We have 9 crystals that contain lutetium. We want one with a Debye temperature of 229.81 K, give or take 20.00 K. Each candidate is calculated separately with MACE-MPA-0 in MACE 0.3.16.

For each candidate, the mean atomic mass is already known. Here it is:

\begin{tabular}{lr}
\hline
candidate & mean atomic mass (u) \\
\hline
LuSc3AlN5 (R3m) & 40.69 \\
LuNbO4 (P2/c) & 55.31 \\
Ce2LuYO6 (Pm) & 64.01 \\
LuGaO3 (R3) & 58.54 \\
LuVHg (I4mm) & 142.17 \\
LuAlGa2O6 (R3) & 43.74 \\
LuSc2N3 (Immm) & 51.15 \\
NaLuO2 (I4\_1/amd) & 57.49 \\
LuTlSeS (R3m) & 122.60 \\
\hline
\end{tabular}

We can lean on earlier results for crystals that contain lutetium. In those, the Debye temperature is mostly lower where the mean atomic mass is higher. So we pick candidates with that in mind.

The first candidate is LuAlGa2O6. Its Debye temperature comes out at 506.39 K. The value is above the target. Next comes a crystal with a higher mean atomic mass: Ce2LuYO6, at 64.01 u. Its result is 258.67 K. The result is too high, so the next mean atomic mass should be higher. LuTlSeS has 122.60 u. It gives 203.85 K. Look at the window first. By our rule and the results, the mean atomic mass we want sits between 64.01 u and 122.60 u. Now look at what is left to try. Nothing untried lands between those two values. The nearest result came from LuTlSeS, with 203.85 K.